13 crystals that contain calcium are candidates. Target transverse speed of sound: 2.5 km/s, within 0.1 km/s. Each is calculated in turn with SevenNet-0 in SevenNet 0.13.0. Each candidate with its known mean atomic mass:

| candidate | structure | mean atomic mass (u) |
|---|---|---|
| Ca2LaSiP | P4mm | 55.62 |
| Ba2Na4SrCaBi4 | C2/m | 110.85 |
| Ca6Ge2SO | Fm-3m | 43.38 |
| Ca2TaAlO6 | Fm-3m | 38.41 |
| Ba2SrCaAg4Bi4 | C2/m | 139.15 |
| CaSe | rock salt | 59.52 |
| Ca2TiNbO6 | Pmm2 | 31.69 |
| Ca6SnO8 | Fm-3m | 32.48 |
| Ca2SnPbO6 | P4/mmm | 50.21 |
| Ca6GeSnO2 | P4/mmm | 46.38 |
| Ca3Ag3AsP2 | P-6 | 64.52 |
| Ca2HfRuO6 | C2/m | 45.57 |
| Ba2Ca2Zn3HgO8 | P4/mmm | 54.97 |

In earlier results for crystals that contain calcium, the transverse speed of sound is mostly lower when the mean atomic mass is higher. This is used to pick candidates.

Run 1 is Ca2LaSiP, with transverse speed of sound at 1.7 km/s. The value lies below the target, and a candidate with a lower mean atomic mass is taken: Ca2TiNbO6 (31.69 u), which gives 3.3 km/s. Linear estimate from the last two results: mean atomic mass about 43.66 u. Closest remaining is Ca6Ge2SO, at 43.38 u, giving 2.8 km/s. The last two results, joined by a straight line, reach the target at a mean atomic mass of approximately 50.39 u. The next candidate is therefore Ca2SnPbO6 (50.21 u), giving 3.3 km/s. With Ca2SnPbO6 the result moved away from the target. So mean atomic mass is not all that counts, and the search continues. To bring the result down, Ba2Ca2Zn3HgO8 was tried, having a higher mean atomic mass of 54.97 u. It gives 2.4 km/s. This is the crystal sought, found after five runs.